Dependence of the in-plane stress of Ba2ZrSnO6 (P4/mmm) on the biaxial strain in the (110) plane

Calculations with rigid-ion Morse, performed in LAMMPS, are used to find the biaxial strain in the (110) plane at which Ba2ZrSnO6 (P4/mmm) has an in-plane stress of 7.6 GPa, allowing a deviation of 0.9 GPa. Calculations are available only at the settings -2.4, -1.2, +1.2 and +2.4 %.

The first run, at -1.2 %, gives -4.6 GPa. At this stage the value was too low. It is known that more stretching needs more tensile stress. The search therefore turned to +1.2 %, and the result was 3.9 GPa. From the last two runs, a linear estimate puts the target at roughly +2.2 %. At +2.4 %, the nearest setting available, the result is 7.3 GPa. This meets the target of 7.6 GPa within the tolerance, and the search concludes after three runs.

All of the runs described so far are collected in the following table in the order in which they were made.

| strain (%) | in-plane stress (GPa) |
|---|---|
| -1.2 | -4.6 |
| 1.2 | 3.9 |
| 2.4 | 7.3 |